Among 13 crystals of space group Pm-3m, I search for a product of resistivity and mean free path of 14.015 ×10⁻¹⁶ Ω m² within 0.400 ×10⁻¹⁶ Ω m², using PBEsol in VASP for one candidate after another.

The table gives the volume per atom of each candidate, taken from earlier calculations.

```
candidate	volume per atom (Å³)
CdNi3N	11.0
Co3InN	10.9
Lu3MgO	20.1
Mn3ZnC	10.9
MgAg3C	15.7
La3PbC	27.6
Ti3CdC	14.7
MgCo3C	10.4
CdCo3N	10.9
La3TlC	27.5
Sc3InN	17.3
Mn3PdN	11.5
Lu4O	21.2
```

Among crystals of space group Pm-3m, those with a larger volume per atom have mostly shown a larger product of resistivity and mean free path in earlier results. I relied on this when selecting candidates.

Mn3ZnC comes first, and its product of resistivity and mean free path is 9.958 ×10⁻¹⁶ Ω m².

To bring the value up, I pick MgAg3C, with a larger volume per atom (15.7 Å³), and get 17.608 ×10⁻¹⁶ Ω m².

The last two results, joined by a straight line, suggest a volume per atom of about 13.4 Å³. I take Ti3CdC (14.7 Å³) as the nearest candidate left and get 14.110 ×10⁻¹⁶ Ω m².

So this crystal is the one I was looking for, found after three runs.